Finding the pressure that gives HfSn3O8 (I-42m) the wanted lattice parameter a

So here's the problem: for HfSn3O8 (I-42m), what pressure gives a lattice parameter a of 5.0121 Å, to within 0.0030 Å? We'll work it out with r2SCAN calculations in VASP 6.6.1. We can only run the calculation at a fixed set of settings, namely 0, 2.5, 5, 7.5 and 10 GPa.

Our first setting is 7.5 GPa, and it gives 4.9962 Å. The current value is too low. It is known that pressure usually shortens the lattice parameters. Following that, the next setting is 5 GPa, with a result of 5.0110 Å. This is close enough to the target of 5.0121 Å, and we can stop.